Among 12 crystals of space group Pm, we look for one with a band gap of 2.10 eV ± 0.09 eV. Candidates are calculated one by one with r2SCAN in the unnamed plane-wave code. Earlier calculations give the mean nearest-neighbour distance of each candidate:

\begin{tabular}{lr}
\hline
candidate & mean nearest-neighbour distance (Å) \\
\hline
TaNbP2O10 & 1.6493 \\
CuAgGe2P2S2 & 2.2486 \\
Zn2Hg2TeSe3 & 2.5575 \\
Cu4Bi3SbS8 & 2.3575 \\
Nb3Ni3Si2GeSn & 2.3915 \\
YScAl2In2N6 & 2.1792 \\
Ni3Pd3Sn2 & 2.6372 \\
AlGa2InP4 & 2.3851 \\
MgCd5Te6 & 2.8259 \\
ZrMoO5 & 1.8776 \\
PdPt3SiGe3 & 2.4634 \\
ScAl2GaN4 & 1.9160 \\
\hline
\end{tabular}

The choice uses a trend from earlier results for crystals of space group Pm: where the mean nearest-neighbour distance is larger, the band gap is mostly smaller.

For ScAl2GaN4, the first candidate, the band gap is 3.72 eV. Too high, so next a crystal with a larger mean nearest-neighbour distance: Cu4Bi3SbS8, at 2.3575 Å. It gives 0.75 eV. A linear estimate puts the target at a mean nearest-neighbour distance of about 2.1568 Å. YScAl2In2N6, at 2.1792 Å, is the nearest remaining candidate and gives 2.04 eV. With this result the target 2.10 eV is met, and this crystal is the answer.